Share of Sn replaced by Nb and the Young's modulus of VSn3O8 (Immm)

The share of Sn replaced by Nb is varied until the calculated Young's modulus of VSn3O8 (Immm) comes within 2 GPa of 156 GPa. All runs use SevenNet-0 in SevenNet. No settings other than 0, 33.3, 66.7 and 100 % are accessible to calculation.

The initial run is made at 33.3 % and gives 163 GPa.

The result exceeds the target, but one run does not indicate the direction of change. A second run at 0 % gives 189 GPa.

Since the last step went in the wrong direction, the setting is moved to the other side, to 66.7 %, giving 156 GPa.

With 156 GPa at 66.7 %, the target is met after three runs.